A series of SevenNet-l3i5 calculations with SevenNet was used to identify the strain along [010] under uniaxial stress at which the uniaxial stress of In2SiGeO7 (Cm) comes to −1.19 GPa, within 0.20 GPa. Calculations are available only at the following settings: -2, -1, +1 and +2 %.

An initial calculation at +2 % yields 2.18 GPa.

It is known that more stretching needs more tensile stress. As the value so far was too high, the search moved to +1 %, where the result was 1.09 GPa.

Drawing a straight line through the two most recent runs gives an estimate of about −1.1 %. The nearest setting available is −1 %, which yields −1.09 GPa.

The tolerance is thus satisfied, and the search terminates after three runs.